Selecting one of the crystals that contain phosphorus by its density

Among 10 crystals that contain phosphorus, one is sought whose density lies within 0.10 g/cm³ of 5.13 g/cm³. Each candidate is calculated in turn with r2SCAN in the unnamed code. The candidates with their known mean atomic mass are as follows.

| candidate | structure | mean atomic mass (u) |
|---|---|---|
| Al3Ga3AsP5 | Cm | 43 |
| Al5AsP3N | R3m | 32 |
| CaMnPF | P4/nmm | 36 |
| Al3CuP2Te2 | P-4m2 | 58 |
| In5Sb2P3 | R3m | 91 |
| In6Sb2As3P | P3m1 | 99 |
| Ga3AsP2 | Cc | 58 |
| In4P3N | R3m | 71 |
| GaAu5P | P4/mmm | 155 |
| Na3PSe4 | I-43m | 52 |

Among crystals that contain phosphorus, earlier calculations indicate that a higher mean atomic mass usually goes with a higher density, and the search is guided accordingly.

1. Candidate 1: In6Sb2As3P. Result: 6.76 g/cm³.
2. Since the value lies above the target, In5Sb2P3 is chosen for its lower mean atomic mass of 91 u. Its result is 5.15 g/cm³.

This crystal is therefore the one sought, and no further candidates are examined.